The lattice parameter c of GaInO3 (C2/m) is to be brought to 6.6106 Å, within 0.0100 Å, by choosing the pressure. Each run is a PBEsol calculation in the unnamed plane-wave code. The available settings are 0, 4, 8 and 16 GPa. Runs cannot be performed anywhere else.

At 0 GPa the result is 6.7479 Å. At present the value is too high. It is known that pressure usually shortens the lattice parameters, so the search moves to 8 GPa. This gives 6.6121 Å. That is close enough to the target, so we stop here.